Calculations with r2SCAN+D3(BJ)-ATM in the unnamed code are used to find which of 16 crystals of four elements has a minimum direct gap of 1.58 eV. Candidates are taken one by one, and a deviation of up to 0.20 eV is accepted.

Known values of the volume per atom, from earlier calculations, are listed for each candidate below.

```
candidate,structure,volume per atom (Å³)
NaLaZr2O6,Fm-3m,13.90
Sr2NbAlO6,Fm-3m,11.73
KNaNb2O6,R3m,12.64
AlGa2InP4,Amm2,21.42
ZrHfGe2O8,Cm,12.58
Sc2AlIn2N5,R3m,11.18
BaZnSO,Cmcm,19.28
SeC2S2N2,Pnma,19.40
Sr2ScNbO6,Fm-3m,13.17
Sr2HfSiO6,Fm-3m,11.52
Al2Ga2InP5,Imm2,21.18
AlIn5As2P4,Cm,25.35
AlGa2InAs4,Amm2,23.90
ZrHf2TiO8,R3m,10.39
YScV2O8,I-4,11.03
Ga3InTeSe3,P3m1,27.41
```

In crystals of four elements, as earlier results show, the minimum direct gap mostly falls as the volume per atom rises: a larger volume per atom goes with a smaller minimum direct gap. This guides the search.

ZrHfGe2O8 is calculated first. The result is 4.78 eV.

Since the value is too high, Ga3InTeSe3 is chosen next for its larger volume per atom, 27.41 Å³. It gives 0.82 eV.

A straight line through the last two results reaches the target at a volume per atom near 24.56 Å³. Next is AlGa2InAs4, closest at 23.90 Å³, which gives 0.89 eV.

The result is below the target. A crystal with a smaller volume per atom is next, Al2Ga2InP5 at 21.18 Å³, and it gives 1.72 eV.

This crystal meets the target, which ends the search after four runs.